For RuSi (CsCl type), the aim is a density of 8.63 g/cm³, within 0.01 g/cm³, by adjusting the pressure. Each run is calculated with PBEsol in the unnamed code. Runs could be performed at -2, -1, 0, 0.3, 0.7, 1.5, 3, 5, 7.5 and 10 GPa and at no other settings.

The search starts at 5 GPa, which gives 8.86 g/cm³.

It is known that pressure raises the density. As the current value is too high, the next run uses 1.5 GPa and gives 8.75 g/cm³.

A linear estimate from the last two runs puts the target near -2.32 GPa. The closest setting available is -2 GPa, which gives 8.64 g/cm³.

This falls within the tolerance, which concludes the search.